**Selecting crystals of three elements by their band gap**

Calculations with LAK in VASP 6.6.1 were used to find which of 13 crystals of three elements has a band gap of 0.940 eV, within 0.090 eV. We calculated one candidate at a time. Structural relaxation was carried out earlier with a separate method, rev-vdW-DF2.

The following table lists the mean atomic mass, which is known for every candidate.

| candidate | structure | mean atomic mass (u) |
|---|---|---|
| Al3Ga5N8 | Pmm2 | 33.9 |
| CuSnO2 | P4mm | 53.6 |
| ZnPbS2 | P4mm | 84.2 |
| PtWSe4 | Pmn2_1 | 115.8 |
| MoTeS | P3m1 | 85.2 |
| PdBrCl | Cc | 73.9 |
| AlBN2 | R32 | 16.5 |
| ScHO2 | Cmc2_1 | 19.5 |
| ZnSnTe2 | Pmn2_1 | 109.8 |
| ZnPbO2 | P4/nmm | 76.1 |
| BSbN2 | C2/m | 40.1 |
| WMo3Te8 | Pmm2 | 124.4 |
| TaWTe4 | P-6m2 | 145.9 |

In earlier results for crystals of three elements, crystals whose mean atomic mass is higher mostly have a smaller band gap. We rely on this trend when selecting candidates.

ScHO2 was calculated first and gave a band gap of 5.066 eV. The value was too high. The next candidate, WMo3Te8, has a higher mean atomic mass of 124.4 u, and it gave 0.880 eV. It is therefore the crystal that was looked for. The search required two runs.